# Finding the biaxial strain in the (11-20) plane that gives Zr3HfC3N (R3m) a target volume per atom

The task is to find the biaxial strain in the (11-20) plane that gives Zr3HfC3N (R3m) a volume per atom of 12.27 Å³, to within 0.02 Å³. The runs use PBEsol in Quantum ESPRESSO 7.5. Calculations are available only at the following settings: -0.8, 0, +0.8 and +1.6 %.

At +1.6 %, the result is 12.70 Å³.
The value so far is too high. Since stretching a crystal usually gives it more volume, the next run moves to +0.8 %, which gives 12.55 Å³.
From the last two runs, a linear estimate gives about −0.69 %. The closest available setting, −0.8 %, yields 12.26 Å³.
This lies within the tolerance of the target, so the search ends after three runs.